## Finding the biaxial strain in the (0001) plane that gives GaInN2 (P3m1) a wanted maximum zone-centre phonon frequency without LO shift

We want to find the biaxial strain in the (0001) plane at which GaInN2 (P3m1) attains a maximum zone-centre phonon frequency without LO shift of 678.27 cm⁻¹, to within 2.00 cm⁻¹. This is done with a series of calculations using LDA in VASP. The settings available for the runs are limited to -1.5, -0.75, 0, +0.75 and +1.5 %.

At 0 %, the initial run gives a value of 666.40 cm⁻¹. Because the value falls short of the target and one point alone does not reveal the trend, we add a run at −1.5 %, which yields 682.90 cm⁻¹.

From the last two points, a straight line hits the target at about −1.08 %. Running at −0.75 %, as close as the settings allow, yields 674.39 cm⁻¹. In the end, no setting qualifies. The target of 678.27 cm⁻¹ falls between the results for the adjacent settings −1.5 % and −0.75 %, and both lie outside the tolerance. The closest result belongs to −0.75 %, namely 674.39 cm⁻¹, and linear interpolation between the two indicates that the target would be met at about −1.09 %.

The runs described above are gathered in the table that follows, arranged in the order in which they were performed.

```json
[
  {"strain (%)": 0, "max. phonon at Γ, no LO shift (cm⁻¹)": 666.40},
  {"strain (%)": -1.5, "max. phonon at Γ, no LO shift (cm⁻¹)": 682.90},
  {"strain (%)": -0.75, "max. phonon at Γ, no LO shift (cm⁻¹)": 674.39}
]
```